## Which pressure brings AlGa2B3N6 (R3) to the wanted band gap?

The task is to find the pressure that brings the band gap of AlGa2B3N6 (R3) to 2.103 eV, within 0.040 eV. Calculations with LDA in CP2K 2026.2 answer it. These calculations start from structures that we relax beforehand with rev-vdW-DF2. At present the workflow accepts just the settings 0, 1.5, 3 and 6 GPa.

We begin with a run at 6 GPa, which gives 1.241 eV.
Because the first run starts at the end of the available range and falls short of the target, the search continues only on the remaining side. Setting 3 GPa follows and yields 1.581 eV.
By a linear estimate, the target lies at about −1.6 GPa. The run at 0 GPa, the nearest available setting, gives 2.116 eV.
The result matches 2.103 eV within the tolerance, and the search stops after three runs.